## Searching crystals of the CsCl type for a given maximum zone-centre phonon frequency without LO shift

Which of 12 crystals of the CsCl type has a maximum zone-centre phonon frequency without LO shift of 363.8 cm⁻¹, to within 7.0 cm⁻¹? We calculate the maximum zone-centre phonon frequency without LO shift for one candidate at a time, using r2SCAN in the unnamed code. We start from what earlier calculations have already established, namely the volume per atom of each candidate, given in the table that follows.

```
candidate  volume per atom (Å³)
ThP                      22.513
MgAg                     18.046
NbV                      15.710
NbMo                     16.680
GdCd                     26.550
VRh                      13.926
CaHg                     26.533
TiRu                     14.418
CoB                       7.437
InSb                     26.949
CdAg                     18.688
LuHg                     23.696
```

Earlier results for crystals of the CsCl type show that volume per atom and maximum zone-centre phonon frequency without LO shift mostly move in opposite directions, so that a larger volume per atom tends to go with a smaller value of maximum zone-centre phonon frequency without LO shift. We use this to guide the choice among the candidates. For VRh, our first candidate, the result is 183.0 cm⁻¹. Since the result is too low, we choose CoB, whose volume per atom of 7.437 Å³ is smaller. The calculation gives 362.0 cm⁻¹. The result meets the condition, so this is the crystal sought, found after two runs.